**Search over pressure for the wanted change in volume per atom of ZrPbSeO2 (P4/mmm)**

This part of the work searches over pressure for ZrPbSeO2 (P4/mmm) until its change in volume per atom matches -8.2 % to within 0.3 %, using PBE calculations in CP2K 2026.2. The available settings are 2.5, 5, 7.5 and 10 GPa, and nothing in between can be run.

We started at 7.5 GPa and got -6.6 %. That is too high, and one run doesn't tell us which way to go, so we tried 2.5 GPa next. It gives -2.5 %. From the last two points, a straight line hits the target at roughly 9.5 GPa. The closest setting on offer is 10 GPa, with a result of -8.3 %. That is within the tolerance, so the search ends here after three runs.